# Setting the strain along [100] under uniaxial stress to reach a wanted uniaxial stress for Lu2Si2O7 (C2/m)

Here is a search problem. For Lu2Si2O7 (C2/m), at which strain along [100] under uniaxial stress does the uniaxial stress come to 3.60 GPa within 0.50 GPa? The runs use PBEsol in VASP 6.6.1. For this exercise, a calculation can be done at -2.4, -1.2, +1.2 and +2.4 %, but not in between or beyond these values.

Our first try is at +1.2 %, and it comes out at 2.66 GPa. The value so far is too low. Since more stretching needs more tensile stress, the next setting should be +2.4 %. It gives 5.30 GPa. Settings +1.2 % and +2.4 % sit next to each other and bracket the target of 3.60 GPa, but both results fall outside the tolerance. So there is no setting to report, only the closest one, +1.2 %, which gives 2.66 GPa. Interpolating linearly between the two gives an estimate of about +1.6 %.